I looked for a crystal among 12 crystals of space group R-3m with an elastic constant C33 of 65.01 GPa, within 10.00 GPa, calculating the elastic constant C33 for one candidate at a time with PET-OMat-S in UPET. For reference, the candidates and their mean nearest-neighbour distance, known from earlier calculations, are:

```
candidate	mean nearest-neighbour distance (Å)
Cs2ZrNi3F12	2.12
Cu2SbBr	2.71
Hf7CN6	2.27
Fe4Ni3	2.50
HfVGe2	2.57
Zr4VN5	2.24
GeSn4Te5	3.15
YSc2Ga2N5	2.24
CdFe2Co4Si	2.39
TiTa2C2	2.17
InBiN2	2.43
NiRuSi4	2.38
```

I picked the next candidate using a trend seen in earlier results for crystals of space group R-3m, where those with a larger mean nearest-neighbour distance mostly have a lower elastic constant C33.

1. For the first candidate, TiTa2C2, the calculation gives 445.99 GPa.
2. The value is above the target. Moving to a larger mean nearest-neighbour distance, I calculated GeSn4Te5, whose mean nearest-neighbour distance is 3.15 Å, and found 56.31 GPa.

That is within the tolerance of the target, and I stopped the search at this crystal.